Target: electron affinity = 2.40 eV ± 0.09 eV. Candidates: 13 films with (001) faces that contain tellurium. Method: r2SCAN in VASP, one candidate per run.

Known band gap of the candidates (earlier calculations):

| candidate | crystal structure | film | band gap (eV) |
|---|---|---|---|
| AuTeI(001) | P2_1/c | 14.3 Å | 1.13 |
| SnTe(001) | rock salt | 6.3 Å | 0.84 |
| BaTeO3(001) | P2_1/m | 13.5 Å | 3.03 |
| PbTe(001) | rock salt | 19.3 Å | 1.32 |
| SrCaTe2(001) | – | 13 Å, Ca at the surface | 2.27 |
| RhAsTe(001) | P2_13 | 6.2 Å | 0.46 |
| MgTe(001) | rock salt | 11.9 Å | 1.25 |
| RuTe2(001) | Pa-3 | 12.8 Å | 0.55 |
| KNaTe(001) | Pnma | 18.5 Å | 2.41 |
| Pb4TeSe2S(001) | C2/m | 14.2 Å | 1.39 |
| SrTe(001) | rock salt | 13.4 Å | 2.28 |
| Pb3TeSe2(001) | Immm | 19.8 Å | 0.56 |
| BaSrTe2(001) | – | 13 Å, Ba at the surface | 1.96 |

For films with (001) faces that contain tellurium, earlier results indicate that the electron affinity is mostly smaller where the band gap is larger. The search uses this as a guide.

Starting with SrCaTe2(001), the calculated electron affinity is 2.85 eV.

Too high. Next: KNaTe(001), with a larger band gap (2.41 eV). Result: 1.25 eV.

The result falls short of the target. The next candidate has a smaller band gap: SrTe(001) (2.28 eV), giving 2.46 eV.

The tolerance is met, and this crystal is the one looked for. The search took three runs.